We screen 12 crystals of four elements for a minimum direct gap of 1.92 eV, allowing 0.20 eV, with sequential PBEsol calculations in GPAW 26.7.0.

All candidates come with a known mean atomic mass, given in the following table.

| candidate | mean atomic mass (u) |
|---|---|
| YScSi2O7 (C2) | 27.5 |
| RbKCd2F6 (P4/mmm) | 46.3 |
| Ca2NbBiO6 (Pmm2) | 47.8 |
| AlGa4InAs6 (P3m1) | 72.5 |
| Zn3In2Si3N8 (Pm) | 38.9 |
| Cs2SiI5Br (I4mm) | 112.0 |
| Cs2AgBiF6 (Fm-3m) | 69.7 |
| TiSiSn2O8 (P-1) | 36.8 |
| Ba3SrNb2O9 (P6_3/mmc) | 55.3 |
| ScAlAsP (Cc) | 44.5 |
| Mg2GaAgSe4 (Pmn2_1) | 67.8 |
| Zr2HfGeS8 (C222) | 57.5 |

The choice of candidates follows a trend seen in earlier results for crystals of four elements. In these, a higher mean atomic mass usually comes with a smaller minimum direct gap.

1. The first candidate is YScSi2O7, whose minimum direct gap comes out at 4.95 eV.
2. To bring the value down, we move to Mg2GaAgSe4, which has a higher mean atomic mass (67.8 u). Its result is 1.38 eV.
3. From a straight line through the two most recent results, the target corresponds to a mean atomic mass of about 61.7 u. The closest remaining crystal is Zr2HfGeS8 (57.5 u), with a result of 0.52 eV.
4. Against expectation, the result for Zr2HfGeS8 is further from the target, so the mean atomic mass gives only partial guidance. We keep searching. Since the result is too low, the next candidate has a lower mean atomic mass. Zn3In2Si3N8 (38.9 u) gives 0.67 eV.
5. To bring the value up, we move to TiSiSn2O8, which has a lower mean atomic mass (36.8 u). Its result is 2.03 eV.

The value matches the target of 1.92 eV within the tolerance, so this crystal ends the search after five runs.